# Finding the biaxial strain in the (100) plane that gives TiO2 (I4_1/amd) a chosen maximum zone-centre phonon frequency without LO shift

This section determines the biaxial strain in the (100) plane that brings the maximum zone-centre phonon frequency without LO shift of TiO2 (I4_1/amd) to 824.09 cm⁻¹ within 8.00 cm⁻¹. The calculations use Buckingham in LAMMPS. The calculations cover only the settings -3, -2, -1 and 0 %.

The search opens with a run at -3 %. It yields 979.83 cm⁻¹. An extreme setting starts the search, and its result exceeds the target. This leaves candidates on one side only. Among them, -1 % comes next and gives 873.39 cm⁻¹.

The last two runs, joined by a straight line, point to roughly -0.1 %. We choose 0 %, the nearest available setting, and find 825.33 cm⁻¹. With 825.33 cm⁻¹ at 0 %, we reach the target. The search takes three runs in all.

The table that follows records each of these runs, arranged in the order in which they took place.

\begin{tabular}{lr}
\hline
strain (\%) & max. phonon at Γ, no LO shift (cm⁻¹) \\
\hline
-3 & 979.83 \\
-1 & 873.39 \\
0 & 825.33 \\
\hline
\end{tabular}